Search among crystals that contain silver for a crystal with a given longitudinal speed of sound

Calculations with HISS in the unnamed code were run on one candidate at a time to find which of 11 crystals that contain silver had a longitudinal speed of sound of 4.8 km/s, within 0.1 km/s.

Values of volume per atom for each candidate, taken from earlier calculations, were as follows.

\begin{tabular}{lr}
\hline
candidate & volume per atom (Å³) \\
\hline
GaInAg2TeSe3 (P1) & 27.7 \\
MgAg2SiSe4 (I-42m) & 25.1 \\
Mg2AlAgSe4 (I-42m) & 25.4 \\
Zn2AlAgTe4 (I-42m) & 29.5 \\
TiAlAg2 (P4/mmm) & 16.9 \\
AlAg (WC type) & 16.6 \\
Ga2CuAgTe2SeS (P1) & 25.1 \\
LiGa2AgSe4 (I-4) & 23.9 \\
Ga2CuAgTe2S2 (C2) & 24.2 \\
MgCuAgSiSe4 (I-4) & 23.5 \\
Mg2GaAgTe4 (I-42m) & 32.0 \\
\hline
\end{tabular}

For crystals that contain silver, earlier results indicated that longitudinal speed of sound mostly fell as volume per atom rose, with a larger volume per atom giving a lower longitudinal speed of sound. Candidates were chosen accordingly.

1. The search began with Zn2AlAgTe4, whose longitudinal speed of sound came out as 3.8 km/s.
2. The result was below the target, so the next candidate had a smaller volume per atom. This was AlAg (16.6 Å³), which gave 4.8 km/s.

This crystal was within the tolerance of the target, and the search ended after two runs.